We search 14 crystals of three elements for one with a shear modulus of 148 GPa, within 5 GPa, and calculate the shear modulus with PET-OMat-S in UPET 0.3.1 for one candidate at a time. For each candidate, the volume per atom is already known from earlier calculations:

| candidate | structure | volume per atom (Å³) |
|---|---|---|
| V3Mo2N5 | R-3m | 9.33 |
| AlMoN2 | P-3m1 | 9.31 |
| MgMnF6 | Fm-3m | 14.14 |
| NbSiC2 | P-4m2 | 12.49 |
| Al4GaSb5 | Cm | 30.19 |
| NiCuRu | I4mm | 12.23 |
| CrMoC2 | R-3m | 9.51 |
| Hf3Si2Ge4 | C222 | 17.41 |
| MnCoNi2 | C2/m | 11.33 |
| InAg9Sn2 | P-6m2 | 19.82 |
| Sc3AlN4 | Pmmm | 10.85 |
| GaNi4Ge3 | Im-3m | 12.85 |
| HfNb4N5 | C2/m | 11.24 |
| Cu6PtIr | P-6m2 | 12.74 |

The search relies on earlier results for crystals of three elements, in which a larger volume per atom mostly comes with a lower shear modulus. Our first calculation, for HfNb4N5, yields a shear modulus of 117 GPa. We are below the target and move to a smaller volume per atom: AlMoN2, at 9.31 Å³, yields 199 GPa. The linear estimate through the last two points is a volume per atom of 10.51 Å³. The nearest candidate still open is Sc3AlN4, with 10.85 Å³. The result is 149 GPa. This crystal meets the criterion, and the search closes.